Searching among gallium-doped crystals that contain sulfur for a chosen substitution energy

Which of 13 gallium-doped crystals that contain sulfur has a substitution energy of -0.789 eV, within 0.090 eV? The substitution energy is calculated with PBEsol in VASP 6.6.1, one candidate at a time.

For each candidate, the change in volume per atom is already known from previous calculations:

| candidate | crystal structure | defect | change in volume (%) |
|---|---|---|---|
| CdZnS2 | P-4m2 | Ga-doped, cell of 32 atoms | -0.032 |
| Li2GePbS4 | I-42m | Ga-doped, cell of 32 atoms | -0.221 |
| Zn3P2S8 | P-4n2 | Ga-doped, cell of 26 atoms | 2.558 |
| Zn3Hg3SeS5 | P3m1 | Ga-doped, cell of 36 atoms | 1.086 |
| Zn4SeS3 | P-43m | Ga-doped, cell of 32 atoms | 1.308 |
| Al2CS | P3m1 | Ga-doped, cell of 36 atoms | 0.090 |
| Cd3Hg3SeS5 | P3m1 | Ga-doped, cell of 36 atoms | -0.647 |
| MgZn3SeS3 | R3m | Ga-doped, cell of 32 atoms | 1.363 |
| CdHgS2 | R3m | Ga-doped, cell of 28 atoms | -0.460 |
| FeCu2GeS4 | I-42m | Ga-doped, cell of 32 atoms | -0.029 |
| Zn3Hg2Te3S2 | R3m | Ga-doped, cell of 30 atoms | 0.943 |
| Hg2TeS | P3m1 | Ga-doped, cell of 36 atoms | -0.534 |
| Sr2SnS4 | Ama2 | Ga-doped, cell of 28 atoms | -1.808 |

In gallium-doped crystals that contain sulfur, as earlier calculations show, a larger change in volume per atom mostly coincides with a higher substitution energy. The search takes this tendency as its guide.

Calculated first, Ga-doped Zn3P2S8 has a substitution energy of 1.616 eV. Too high, then. Moving to a smaller change in volume per atom leads to Ga-doped Cd3Hg3SeS5 (-0.647 %), for which the calculation returns -0.733 eV. This crystal is therefore the one sought, and the search ends here.